For Zn2CdS3 (P3m1), we look for the strain along [11-20] under uniaxial stress that gives a transverse strain of -0.4 % within 0.1 %. The transverse strain is calculated with Stillinger-Weber, using LAMMPS. Only the following settings can be used in a run: -3, -1.5, +1.5 and +3 %.

The first setting tried is +3 %, which gives -0.9 %. At this point the result is too low. It is known that a crystal that is stretched in one direction usually shrinks across it. Applying this, the next setting is +1.5 %, and the run gives -0.4 %. This result is within the tolerance, and the search ends after two runs.